Calculations with PET-MAD-S 1.6 in UPET serve to locate the biaxial strain in the (0001) plane at which GaIn2As3 (P6_3mc) reaches an in-plane stress of 1.29 GPa, within 0.10 GPa. Only the settings -1, -0.5, +0.5 and +1 % were available for the runs.

With the setting at -1 %, the first result is -1.25 GPa.
It is known that more stretching needs more tensile stress. With the current value too low, this points to -0.5 %, and the result there is -0.60 GPa.
According to a straight line through the two latest runs, the target should be met near +0.95 %. The nearest setting, +1 %, gives 1.24 GPa.
Here the target of 1.29 GPa is met within the tolerance, after three runs in total.